The aim is to find the biaxial strain in the (0001) plane that brings the density of states near the Fermi level of Al2AsP (R-3m) to 0.318 states/eV per atom, within 0.004 states/eV per atom. This is done by a sequence of calculations with PBE in the unnamed code. The settings open to calculation are restricted to -1, 0, +1 and +2 %.

At 0 %, the first run yields 0.327 states/eV per atom. The result lies above the target, and one run does not indicate the direction of change. A second run is therefore made at +1 %, giving 0.357 states/eV per atom. The change was in the wrong sense, and the setting is therefore moved to the other side, to -1 %, where 0.305 states/eV per atom is obtained. Neither -1 % nor 0 % gives a result within the tolerance, even though these two neighbouring settings bracket the target of 0.318 states/eV per atom. The closer of the two is 0 %, with 0.327 states/eV per atom. By linear interpolation, the target would be met at about -0.4 %.